The search concerns WPI (P-6m2): which pressure gives a density of states near the Fermi level of 0.483 states/eV per atom, within 0.005 states/eV per atom? It is carried out with PBE+D3(BJ) in VASP. Calculations are possible at 0, 2, 4 and 8 GPa and at no other setting.

A first run at 2 GPa gives 0.509 states/eV per atom.

This is too high. With one run, the direction is not yet known, so a second run is made at 8 GPa, giving 0.449 states/eV per atom.

A straight line through the last two runs reaches the target at about 4.6 GPa. The nearest available setting, 4 GPa, gives 0.484 states/eV per atom.

The target is reached within the tolerance, and the search is stopped.

All runs described above are listed below in the order in which they were made.

```
pressure (GPa)	DOS within 0.2 eV of the Fermi level (states/eV per atom)
2	0.509
8	0.449
4	0.484
```